## Finding the pressure that gives AlN (wurtzite) the wanted mean nearest-neighbour distance

For AlN (wurtzite), I look for the pressure that brings the mean nearest-neighbour distance to 1.8498 Å, with a tolerance of 0.0020 Å. Each run is an MEAM calculation in LAMMPS. I can only run the calculation at the following settings: 0, 5, 10, 15 and 20 GPa.

At 0 GPa the calculation gives 1.8930 Å. My result is too high at this point. Since pressure usually brings the atoms closer together, the next setting should be 5 GPa. It gives 1.8803 Å. If I draw a straight line through the last two results, it meets the target near 17.0 GPa. I run the closest available setting, 15 GPa, and obtain 1.8584 Å. Fitting a straight line through the two latest runs, I estimate 18.9 GPa. At 20 GPa, the closest setting available, the value is 1.8487 Å. This is within the tolerance, so the search ends here.